# Finding the biaxial strain in its plane that gives Ge4Te3S (single layer) a target electron affinity

The target here is an electron affinity of 3.556 eV for Ge4Te3S (single layer), accepted within 0.006 eV. Runs at different values of the biaxial strain in its plane are calculated with PBE in GPAW 26.7.0 until one meets it. No run can be made at settings other than 0, +0.8, +1.6 and +2.4 %.

At 0 %, the first calculation gives 3.429 eV. Because the first run was made at an extreme setting and came out too low, every remaining choice lies on one side of it. The workflow therefore moves to +0.8 %, and this run returns 3.462 eV. From the last two runs, a linear estimate puts the target at about +3.08 %. The run is made at +2.4 %, the nearest available setting, and gives 3.553 eV. The search is complete after three runs, because this value is within the tolerance.

All of the runs from the steps above are collected here in the order they were carried out.

```
strain (%)	electron affinity (eV)
0	3.429
0.8	3.462
2.4	3.553
```